For Hf2WSiO8 (Pm), what pressure gives a lattice parameter a of 4.679 Å within 0.002 Å? Calculations with PET-OMAD-S, done in UPET 0.3.1, will tell us. Runs were not possible at arbitrary settings. We could use 0, 1.5, 3 and 4.5 GPa and no others.

Our first calculation is at 0 GPa. The result is 4.683 Å. The result so far is too high. Since pressure usually shortens the lattice parameters, the next setting should lie on the side that corrects this, so we ran 3 GPa, which gave 4.663 Å. At 0 GPa we were on one side of the target and at 3 GPa on the other. The next run, at 1.5 GPa, sits between the two and gives 4.673 Å. The search ends without a setting that meets the target. The target of 4.679 Å lies between the results for 0 GPa and 1.5 GPa, which are neighbouring settings, but neither result is within the tolerance. The closer of the two is 0 GPa, with 4.683 Å. A straight line between the two results reaches the target at about 0.6 GPa.